Calculations with PW91 in SIESTA serve to find the pressure that brings the band gap of Ba3ZrTi2O9 (Cmm2) to 2.168 eV, to within 0.004 eV. Calculations are available only at 0, 2.5, 5, 7.5 and 10 GPa, so the answer must be chosen from these settings.

At 2.5 GPa, the starting point, the result is 2.112 eV. The value is too low so far, and the direction of change is not yet known, so 7.5 GPa is tried next. The result is 2.156 eV. A linear estimate from the last two results puts the target at about 8.9 GPa, so the run is made at 10 GPa, the closest setting available, and gives 2.176 eV. No available setting meets the target. The results for 7.5 GPa and 10 GPa, which are neighbouring settings, bracket 2.168 eV, but neither lies within the tolerance. The closer is 10 GPa, with 2.176 eV, and a straight line between the two results reaches 2.168 eV at about 9.0 GPa.